Searching films that contain arsenic for a wanted ionisation energy

The question: which of 11 films that contain arsenic has an ionisation energy of 5.491 eV, within 0.040 eV? The ionisation energy is calculated with RPBE in VASP, one candidate at a time. The atomic positions and cells had already been relaxed with PBEsol.

For each candidate, earlier calculations provide the band gap. These values are collected below.

| candidate | crystal structure | film | band gap (eV) |
|---|---|---|---|
| GaBAs2(11-20) | R3m | 7.4 Å | 0.65 |
| InAs(110) | zinc blende | 4.3 Å | 1.60 |
| Al2InAsP2(11-20) | P3m1 | 4.0 Å | 2.03 |
| Al5As2P3(100) | Imm2 | 7.9 Å | 1.35 |
| GaAs(110) | zinc blende | 14.1 Å | 0.83 |
| BaCa2As2(100) | Cmc2_1 | 9.3 Å | 0.55 |
| Ga2SbAs(11-20) | R3m | 8.3 Å | 0.82 |
| AlAs(110) | zinc blende | 10.0 Å | 0.79 |
| ZnSiAs2(110) | I-42d | 7.9 Å | 0.58 |
| CdSnAs2(11-20) | R-3m | 4.0 Å | 1.21 |
| AlGaAsN(11-20) | P3m1 | 7.1 Å | 0.62 |

Earlier results for films that contain arsenic show a trend. Those with a larger band gap mostly have a higher ionisation energy. We use this to guide the choice.

1. We start with Ga2SbAs(11-20). The result is 4.625 eV.
2. We are below the target. We pick a crystal with a larger band gap. That is Al5As2P3(100), with 1.35 eV, and it gives 5.544 eV.
3. Drawing a straight line through the last two results gives about 1.32 eV for the band gap. Of those left, CdSnAs2(11-20) (1.21 eV) is nearest: 4.952 eV.

The search ends here without a match. From the results so far and the rule that guided the search, the wanted crystal should have a band gap between 1.21 eV and 1.35 eV. None of the untried candidates has a band gap in that range. The closest result was that of Al5As2P3(100), at 5.544 eV.